To find the biaxial strain in the (001) plane giving MnCoNi6 (P4/mmm) a density of 8.542 g/cm³ (tolerance 0.010 g/cm³), a series of PBE calculations was carried out in the unnamed code. Runs can be carried out at 0, +1.5, +3 and +4.5 %, and nowhere in between.

A first run at 0 % yields 8.650 g/cm³. At this stage the result is too high. It is known that stretching a crystal usually lowers its density, so the search moved to +3 %, which gave 8.437 g/cm³.

On a linear estimate from the two latest runs, the target lies near +1.5 %. The nearest setting is +1.5 %, giving 8.536 g/cm³. The result is within the tolerance, and no further runs are needed.